For GeSnBi4Te8 (single layer), I'm looking for the strain along the line at right angles to a shortest lattice vector under uniaxial stress that gives a film height of 11.191 Å ± 0.008 Å, using PBEsol in GPAW. Calculations were possible at -1, 0, +1 and +2 %, and at no other settings.

Starting at 0 % gives 11.253 Å. The value is above the target, but one run says nothing about the slope. A second run at −1 % gives 11.296 Å. A linear estimate gives about +1.4 %. The closest available setting is +1 %, with 11.208 Å. Right direction, not far enough yet. Going on to +2 % gives 11.167 Å. Between +1 % and +2 % there is no other setting, and the target of 11.191 Å sits between their results. Neither is within the tolerance. The nearer one is +1 %, giving 11.208 Å. Drawing a straight line between the two gives about +1.4 % for the target.